This search looked for a band gap of 1.279 eV, within 0.100 eV, among 11 crystals that contain zinc. The band gap was computed candidate by candidate with GLLB-SC in GPAW. Before these calculations, the structures were relaxed with PBE.

The mean atomic mass of each candidate was already known and is listed below.

| candidate | mean atomic mass (u) |
|---|---|
| MgZnO2 (C2/m) | 30.4 |
| MgZnTe2 (P-4m2) | 86.2 |
| ZnTe (P6_3mc) | 96.5 |
| MgZnSiGeN4 (P1) | 30.8 |
| ZnAl2S4 (spinel) | 35.4 |
| Zn2TeS (P-4m2) | 72.6 |
| Zn2CdHgTe4 (Cm) | 119.3 |
| ZnCdTe2 (P-4m2) | 108.2 |
| Zn4TeSe2S (I-42m) | 72.4 |
| Zn4SeS3 (P3m1) | 54.6 |
| MgZnCd2S4 (I-4) | 55.3 |

The search drew on earlier results for crystals that contain zinc, in which a higher mean atomic mass mostly coincided with a smaller band gap.

The search began with MgZnTe2, which gave 2.528 eV.

Above target, so the search moved to a higher mean atomic mass: Zn2CdHgTe4 (119.3 u) gave 0.740 eV.

A linear estimate from the last two results placed the target near a mean atomic mass of 109.3 u. The closest candidate left was ZnCdTe2, at 108.2 u, which gave 1.344 eV.

This crystal met the target, so the search stopped here.